Here the target is a minimum direct gap of 0.828 eV, within 0.040 eV. There are 9 crystals that contain cadmium to choose from. We work through them one at a time with r2SCAN in GPAW. From earlier calculations we have the formation energy of all candidates. The table lists them.

<table>
<tr><th>candidate</th><th>structure</th><th>formation energy (eV/atom)</th></tr>
<tr><td>MgCdHg2Se4</td><td>Pmm2</td><td>−0.69</td></tr>
<tr><td>ZnCdSeS</td><td>Pmc2_1</td><td>−0.83</td></tr>
<tr><td>ZnCd2HgSe4</td><td>P3m1</td><td>−0.64</td></tr>
<tr><td>Zn3CdO4</td><td>P-4m2</td><td>−1.49</td></tr>
<tr><td>Cd6Te2Se3S</td><td>P3m1</td><td>−0.68</td></tr>
<tr><td>Cd4TeSe2S</td><td>Pmm2</td><td>−0.71</td></tr>
<tr><td>MgZnCd2O4</td><td>Pm</td><td>−1.69</td></tr>
<tr><td>ZnCd3Te2Se2</td><td>Amm2</td><td>−0.64</td></tr>
<tr><td>Cd2SiH2O5</td><td>Imm2</td><td>−1.67</td></tr>
</table>

We use a rule from earlier results for crystals that contain cadmium. A higher formation energy usually comes with a smaller minimum direct gap. This guides the choice. Start with MgZnCd2O4. The calculated minimum direct gap is 0.931 eV. This is above the target. Next comes Cd2SiH2O5, whose formation energy is higher: −1.67 eV/atom. It gives 2.899 eV. Cd2SiH2O5 does not follow the rule of thumb. Its result is further from the target. Other things besides the formation energy matter, so we press on. A higher formation energy should bring the value down. So we try ZnCd2HgSe4, at −0.64 eV/atom. The result is 0.587 eV. A straight line through the last two results puts the target at a formation energy of about −0.75 eV/atom. Of the candidates left, Cd4TeSe2S comes nearest, at −0.71 eV/atom, and it gave 0.820 eV. That matches 0.828 eV. The search ends after four runs.